Matching a target effective electron mass among crystals of three elements

The aim is to find, among 13 crystals of three elements, a crystal with an effective electron mass of 0.15 mₑ within 0.03 mₑ. Candidates are calculated one after another with PBE in the unnamed plane-wave code. Below, the band gap of each candidate is given as found in earlier calculations.

| candidate | band gap (eV) |
|---|---|
| NbInO4 (Cmmm) | 2.000 |
| WPbO4 (I4_1/amd) | 3.780 |
| Mg4TeSe3 (R3m) | 1.539 |
| Tl2SnCl6 (Fm-3m) | 2.449 |
| HfGeO4 (Cmmm) | 1.500 |
| ZrHf3O8 (I-42m) | 4.455 |
| Sr3Sn2O7 (I4/mmm) | 1.906 |
| ScIn3O6 (R3) | 2.018 |
| Be3CdO4 (I-42m) | 2.999 |
| NaSnP (P6_3mc) | 0.570 |
| Ge3Sn3N8 (P-6) | 0.550 |
| Be3HgO4 (Amm2) | 1.244 |
| Zr2GeO6 (C2) | 4.487 |

Earlier results indicate that, for crystals of three elements, the effective electron mass is mostly larger where the band gap is larger. The choice of candidates follows this pattern. The search begins with Tl2SnCl6. Its effective electron mass is 0.55 mₑ. The result lies above the target. The next candidate therefore has a smaller band gap: Ge3Sn3N8, at 0.550 eV, which gives 0.15 mₑ. This is the crystal that was sought, and no further candidates need to be checked.